**Finding the biaxial strain in the (100) plane that gives VSi2 (Fddd) the wanted density**

I want to know at which biaxial strain in the (100) plane the density of VSi2 (Fddd) comes to 4.902 g/cm³, within 0.006 g/cm³. To find out, I run HSE06 calculations in the unnamed plane-wave code. I can only run the calculation at the following settings: -1.5, -1, -0.5 and 0 %.

The first run, at 0 %, gives 4.781 g/cm³. My result is too low at this point. Since stretching a crystal usually lowers its density, the next setting should be −0.5 %. It gives 4.820 g/cm³. If I draw a straight line through the last two results, it meets the target near −1.55 %. I run the closest available setting, −1.5 %, and obtain 4.901 g/cm³. With this I have reached 4.902 g/cm³ within the tolerance, after three runs in all.